Calculations with PBE in VASP 6.6.1 are used to find the biaxial strain in the (001) plane that gives HfN (rock salt) a volume per atom of 11.21 Å³, with a tolerance of 0.02 Å³. Runs are available at -2.4, -1.6, -0.8 and 0 % and at no intermediate or further settings.

At −1.6 %, the first calculation gives 11.36 Å³. Because stretching a crystal usually gives it more volume, a value that is too high indicates which side to search. The next setting was −2.4 %, and the result was 11.21 Å³. This meets the target within the tolerance. The search stops here, with two runs made in total.